My aim was to find a crystal among 11 crystals that contain scandium with an elastic constant C12 of 124.71 GPa, allowing a deviation of 4.00 GPa. Each candidate was calculated separately with MACE-MPA-0 in MACE 0.3.16.

The following table shows the formation energy of the candidates, as known from earlier calculations.

```
candidate   structure  formation energy (eV/atom)
SrSc2SnO6          R3                      -2.971
ScFeBC           P4mm                      -0.283
Sc4AlGaAs6       P3m1                      -0.705
LuScAlInO6         R3                      -3.035
YScBi2O6           R3                      -2.475
LaSc2BiO6       P-3m1                      -3.055
La2ScAlO6         R-3                      -3.558
LaSc2GaO6          R3                      -3.204
ScTiO3           R-3c                      -3.162
LuScO3          P-3m1                      -3.660
Sc2GaCo        P4/mmm                      -0.503
```

Since earlier results for crystals that contain scandium show that a higher formation energy mostly means a lower elastic constant C12, I used the formation energy to decide where to look next.

The search started with LaSc2GaO6, whose elastic constant C12 turned out to be 131.88 GPa.

To bring the result down, I went to ScTiO3, which has a higher formation energy (-3.162 eV/atom). Its result was 600.05 GPa.

For ScTiO3, the value went in the wrong direction, which shows that the formation energy alone does not decide the result. I kept on with the search. To bring the result down, I went to Sc2GaCo, which has a higher formation energy (-0.503 eV/atom). Its result was 60.29 GPa.

From a linear estimate based on the last two results, the target should lie near a formation energy of -0.820 eV/atom. The closest remaining candidate was Sc4AlGaAs6, at -0.705 eV/atom, which gave 46.57 GPa.

The result for Sc4AlGaAs6 moved away from the target, against the rule of thumb, so the formation energy is clearly not all that matters. I continued the search anyway. Since the result was below the target, I moved to a lower formation energy and tried YScBi2O6 (-2.475 eV/atom), which gave 127.42 GPa.

This crystal is the one I was looking for, so the search ended there.